The aim is to find the biaxial strain in the (10-10) plane at which the strain normal to the plane of CoPd (R-3m) comes to -0.80 %, within 0.20 %. Calculations with EAM in LAMMPS are used for this. The runs are restricted to the settings -1.5, -0.75, +0.75 and +1.5 %. Intermediate values cannot be computed.

The first run, at -1.5 %, gives 1.61 %. It is known that a crystal that is stretched in a plane usually gets thinner across it. With the current value too high, this points to +0.75 % as the next setting, which gives -0.77 %. The target is -0.80 %, and this result falls within the tolerance. The search ends after two runs.